The task is to find, among 8 films that contain germanium, a crystal with a density of states near the Fermi level of 0.43 states/eV per atom, within 0.01 states/eV per atom. Each candidate is calculated in turn with PBEsol in SIESTA.

Here is the mean nearest-neighbour distance of each candidate, as found in earlier calculations.

```
candidate,crystal structure,film,mean nearest-neighbour distance (Å)
LaAlGe(110),I4_1md,7.7 Å,2.698
NiGe(100),Pnma,10.6 Å,2.358
CoNiSiGe(010),Pmc2_1,11.6 Å,2.273
NiPtGe2(010),Pmc2_1,18.2 Å,2.407
Cu2GeSe3(010),Imm2,5.8 Å,2.367
GePb2C(11-20),R3m,8.2 Å,2.315
NiPdGe2(100),Pmn2_1,5.3 Å,2.372
VGeO4(010),Cmmm,6.4 Å,1.827
```

Earlier results for films that contain germanium show that those with a larger mean nearest-neighbour distance mostly have a higher density of states near the Fermi level. We use this to guide the choice.

The first candidate is GePb2C(11-20), with a density of states near the Fermi level of 0.35 states/eV per atom. Since the result is below the target, we pick a crystal with a larger mean nearest-neighbour distance, namely NiPtGe2(010) (2.407 Å). It gives 0.43 states/eV per atom. That matches the target of 0.43 states/eV per atom, so this is the crystal we were looking for, found after two runs.